The target is a minimum direct gap of 1.3 eV, within 0.1 eV. There are 11 films with (100) faces to choose from. Candidates are calculated one by one, using PBE in VASP 6.6.1.

Each candidate's mean nearest-neighbour distance comes from an earlier calculation. The table gathers these values.

```
candidate         crystal structure    film  mean nearest-neighbour distance (Å)
ZrSO(100)                    P4/nmm   7.2 Å                                2.295
ZrTiO4(100)                    C2/m  10.3 Å                                1.981
Al2GaIn2Sb5(100)               Imm2   9.1 Å                                2.721
Al3Ga2As5(100)                 Imm2   4.1 Å                                2.419
Zn4CdSe5(100)                 I-4m2   6.2 Å                                2.465
Al3PN2(100)                    Imm2   6.7 Å                                1.923
Ga5Sb2As2P(100)                Imm2   6.3 Å                                2.484
KNaSe(100)                     Pnma   8.1 Å                                2.979
Al2GaP2N(100)                 I-4m2   5.5 Å                                2.114
ZrHfS4(100)                   I-4m2   7.6 Å                                2.454
InAuAsCl(100)                Pmn2_1   4.1 Å                                2.516
```

For films with (100) faces, earlier results link two properties. When the mean nearest-neighbour distance is larger, the minimum direct gap is mostly smaller. The search follows this trend.

ZrTiO4(100) is calculated first. The result is 2.1 eV. The result is above the target. A crystal with a larger mean nearest-neighbour distance is needed. Al3Ga2As5(100) has a mean nearest-neighbour distance of 2.419 Å, and it gives 1.8 eV. This lies above the target. A larger mean nearest-neighbour distance should help. Al2GaIn2Sb5(100) is taken next, with a mean nearest-neighbour distance of 2.721 Å. The result is 0.9 eV. A straight line through the last two results puts the target at a mean nearest-neighbour distance of about 2.587 Å. Among the crystals left, InAuAsCl(100) comes nearest, at 2.516 Å. It gives 1.1 eV. That is too low. So the next crystal should have a smaller mean nearest-neighbour distance. The choice is ZrHfS4(100), with a mean nearest-neighbour distance of 2.454 Å. It gives 1.3 eV. That is close enough to 1.3 eV. So this crystal is the answer. It took five runs.